Using LDA in GPAW, we calculate the formation energy of one candidate at a time, looking among 10 crystals that contain yttrium for one that gives -0.7699 eV/atom within 0.1000 eV/atom.

The following table collects the volume per atom of each candidate from earlier calculations.

| candidate | volume per atom (Å³) |
|---|---|
| YAlO3 (cubic perovskite) | 9.708 |
| LaYN2 (P4/mmm) | 15.924 |
| CaYGeH (P-6m2) | 20.844 |
| LuYMgO4 (I4mm) | 11.179 |
| LaYSe3 (P3m1) | 26.460 |
| Y3ScPt4Sb4 (P-43m) | 22.023 |
| Y6GaPbBC (P4mm) | 22.608 |
| YAgTe2 (I-42d) | 34.133 |
| LaYCo2O6 (R32) | 10.143 |
| YTiSn (P4/nmm) | 22.465 |

Earlier results for crystals that contain yttrium show that those with a larger volume per atom mostly have a higher formation energy. We can use this to guide our choice. We start with YAlO3. The calculation gives -3.6065 eV/atom. We are below the target, so we go to LaYSe3, whose volume per atom of 26.460 Å³ is larger. This gives -1.8749 eV/atom. Too low. The next candidate should have a larger volume per atom, so we take YAgTe2, at 34.133 Å³, and get -0.6576 eV/atom. The search is now finished, and it has not found the crystal we were after. From the rule behind the search and the values computed so far, the volume per atom should fall between 26.460 Å³ and 34.133 Å³. Checking the remaining candidates shows that none of them is in this range. The nearest result came from YAgTe2, at -0.6576 eV/atom.